# Search over pressure for a target minimum direct gap of B2PN (P-6m2)

The aim was to find the pressure at which the minimum direct gap of B2PN (P-6m2) reached 0.69 eV, within 0.01 eV. Each run was a GFN1-xTB calculation in tblite 0.8.0. The calculations could be set up only at the following settings: 0, 1, 2 and 3 GPa.

The first run, at 0 GPa, gave 0.74 eV.
Because the first run had already used an extreme setting and its value was too high, the search could only move in one direction. The next run used 2 GPa, which gave 0.65 eV.
A straight line through the last two runs reached the target at about 1.1 GPa. The nearest available setting was 1 GPa, which gave 0.69 eV.
That value was close enough to 0.69 eV, and the search stopped there, having taken three runs.

Every run mentioned above appears in the table below, in the order it was made.

```
pressure (GPa)  minimum direct gap (eV)
0                                  0.74
2                                  0.65
1                                  0.69
```